The question here is at which biaxial strain in the (100) plane the band gap of SiGeO4 (Cmmm) reaches 2.58 eV, to within 0.06 eV. We answer it with PBE calculations in GPAW. The geometries used here come from an earlier relaxation with PBEsol. The runs are restricted to -2, -1, 0, +1 and +2 %. No other settings can be used.

At 0 %, the first value obtained is 2.85 eV. The value is too high, but one run alone does not tell us which way to move. A second run at -2 % gives 3.40 eV.

On a straight line through the two most recent points, the target would be met at about +1.0 %. The closest available setting, +1 %, gives 2.57 eV. That is within the tolerance, and the search is complete.

For reference, all runs are set out here in chronological order.

```json
[
  {"strain (%)": 0, "band gap (eV)": 2.85},
  {"strain (%)": -2, "band gap (eV)": 3.40},
  {"strain (%)": 1, "band gap (eV)": 2.57}
]
```